Here is how I found the strain along [111] under uniaxial stress at which Hg4Te3Se (P-43m) has a density of 7.544 g/cm³, to within 0.006 g/cm³. All runs were done with PBE in GPAW. Runs are possible only at -3.6, -2.4, -1.2 and 0 %, so that is the set of settings to choose from.

My starting point was 0 %, and the result there was 7.463 g/cm³.

Since the value was too low and stretching a crystal usually lowers its density, the sensible next step was −1.2 %. It gave 7.500 g/cm³.

On a straight line through the previous two points the target falls at about −2.6 %. Taking the nearest setting, −2.4 %, gave 7.541 g/cm³.

Since this lies within the tolerance, the search was complete after three runs.